### GaP (zinc blende): the biaxial strain in the (110) plane that gives a chosen minimum direct gap

This search looks for the biaxial strain in the (110) plane that gives GaP (zinc blende) a minimum direct gap of 2.540 eV, within 0.010 eV. All runs use HSE06@PBE in GPAW. Relaxation of the structures preceded these runs and used PBEsol. The choice is limited to -0.5, 0, +0.5 and +1 %. Runs at other settings are not possible.

At 0 %, the first calculation gives 2.769 eV. Above target. With one point the trend is unknown, so +1 % is tried next. Result: 2.543 eV. The value is within the tolerance. The target was 2.540 eV. Runs made: two runs.